To find the number of layers giving MoS2 (P6_3/mmc) an ionisation energy of 5.53 eV (tolerance 0.02 eV), a series of rVV10 calculations was carried out in the unnamed plane-wave code. The settings open to calculation are limited to 1, 2, 3 and 4 layers.

A first run at 2 layers yields 5.63 eV. Too high, but with only one point the direction is unclear. A second run at 1 layer gives 6.07 eV. That step took the value further from the target. Trying the other side, at 3 layers, gives 5.53 eV. This meets the target within the tolerance, so the search is complete after three runs.